The question is at which biaxial strain in the (100) plane the effective electron mass of Al2Ga2AsP3 (Pm) reaches 0.083 mₑ, within 0.005 mₑ. I approached it with LDA calculations in CP2K 2026.2. The geometries used here come from an earlier relaxation with PBEsol. Calculations can only be run at the following settings: 0, +1.2, +2.4 and +3.6 %.

At +2.4 %, the calculation gives 0.098 mₑ. The value is above the target. Since one point does not indicate the direction, I tried +3.6 % next, which gave 0.086 mₑ. With the result inside the tolerance, the search stops at this point.